## Search for the biaxial strain in the (100) plane that gives B3PN2 (Imm2) a target volume per atom

The question is at which biaxial strain in the (100) plane the volume per atom of B3PN2 (Imm2) reaches 7.85 Å³, within 0.02 Å³. Calculations with SOGGA11 in VASP 6.6.1 answer it. No runs can be made at settings other than 0, +1.2, +2.4 and +3.6 %.

The first run is made at 0 %. It gives 7.53 Å³. The current value is too low. It is known that stretching a crystal usually gives it more volume. The next setting is chosen on that basis. The run uses +2.4 %. It gives 7.84 Å³. The condition is fulfilled. No further runs are needed.